At which biaxial strain in the (001) plane does the strain normal to the plane of Hf2CoNi3Si4 (C222) come to -0.94 %, within 0.10 %? Calculations with PBE in VASP are used to answer this. Only the following settings can be computed: -1.5, -0.75, +0.75 and +1.5 %.

The search begins at +0.75 %, which gives -0.61 %.

So far the result is too high. It is known that a crystal that is stretched in a plane usually gets thinner across it. This points to +1.5 % as the next setting, and it gives -1.17 %.

The target of -0.94 % lies between the results for the neighbouring settings +0.75 % and +1.5 %. Neither result is within the tolerance, so the search ends without a match. The closest is +1.5 % at -1.17 %, and linear interpolation places the target near +1.19 %.